Matching a desired band gap within a set of films that contain yttrium

Which of 9 films that contain yttrium reaches a band gap of 1.89 eV, within 0.07 eV? To answer this, I computed the band gap of one candidate at a time with r2SCAN in the unnamed plane-wave code. Table 1 lists the mean nearest-neighbour distance of each candidate, taken from earlier calculations.

| candidate | crystal structure | film | mean nearest-neighbour distance (Å) |
|---|---|---|---|
| Y2Sc3In5N10(010) | – | 8 Å, Y at the surface | 2.215 |
| Y2Hf2O7(010) | C2/m | 4.7 Å | 1.998 |
| YAl6In2N9(11-20) | – | 10 Å, Y at the surface | 1.904 |
| YAlInN3(11-20) | P3m1 | 9.7 Å | 2.042 |
| YZrN2(11-20) | R-3m | 13.2 Å | 2.250 |
| YNbN2(11-20) | P6_3/mmc | 6.3 Å | 2.116 |
| YSc2InN4(100) | I-4m2 | 11.6 Å | 2.230 |
| YPt2Ge2(110) | P4/nmm | 8.4 Å | 2.573 |
| Y4CrNi3(001) | – | 11 Å, Cr at the surface | 2.692 |

The choice of candidates was guided by earlier results for films that contain yttrium, in which a larger mean nearest-neighbour distance was mostly accompanied by a smaller band gap.

My first calculation was for YZrN2(11-20), giving 0.00 eV.

Since the result is below the target, the next candidate was YAl6In2N9(11-20), with a smaller mean nearest-neighbour distance of 1.904 Å. This gave 1.87 eV.

This crystal is therefore the one I was looking for.